In this section, the biaxial strain in the (001) plane was sought at which the mean nearest-neighbour distance of ZnAl2SnN4 (Pm) reached 1.936 Å to within 0.001 Å. The runs were made with PET-MAD-S 1.6 in UPET. No settings other than -1, 0, +1 and +2 % could be used for the runs.

Starting at +1 %, the calculation gave 1.928 Å.

The current result was too low. As stretching a crystal usually moves its atoms apart, the setting was moved to +2 %, where the value came out at 1.936 Å. It fell within the tolerance, so the search stopped at this point.